Which of 15 crystals of space group Imm2 that contain oxygen has a minimum direct gap of 2.73 eV, within 0.10 eV? Candidates are calculated one by one with PBE in SIESTA.

Earlier calculations supply formation energy for all candidates, listed below.

| candidate | formation energy (eV/atom) |
|---|---|
| Sr2Ca2Sb2O | -1.69 |
| Mg3ZnO4 | -2.40 |
| Ge2N2O | -0.45 |
| Sr2Ca2Bi2O | -1.58 |
| MgZn4O5 | -1.82 |
| MgZn2O3 | -1.84 |
| Zn4SnO5 | -1.43 |
| BaSrHf2O6 | -3.44 |
| Ca3ZnO4 | -2.58 |
| Zn4CdO5 | -1.48 |
| Na2Bi2SO3 | -1.14 |
| LuGaO3 | -2.60 |
| Sr2ScBiO6 | -2.42 |
| ZrHfTi2O8 | -3.28 |
| Mg2BeO3 | -2.55 |

The choice follows a trend seen before in crystals of space group Imm2 that contain oxygen. A higher formation energy there mostly means a smaller minimum direct gap.

First candidate: Sr2Ca2Bi2O. Minimum direct gap: 0.85 eV.

Result too low. Next candidate LuGaO3, formation energy -2.60 eV/atom, lower than before. Result 2.93 eV.

The last two points, joined by a straight line, reach the target at formation energy ≈ -2.50 eV/atom. Next Mg2BeO3 (-2.55 eV/atom): 3.94 eV.

Mg2BeO3 moves away from the target despite its formation energy. The rule of thumb is only rough. Result too high. Next candidate Sr2Ca2Sb2O, formation energy -1.69 eV/atom, higher than before. Result 1.14 eV.

Straight-line estimate for formation energy: -2.18 eV/atom. Of the remaining crystals, Mg3ZnO4 (-2.40 eV/atom) comes closest. Result 2.76 eV.

Match found after five runs: this is the crystal that was sought.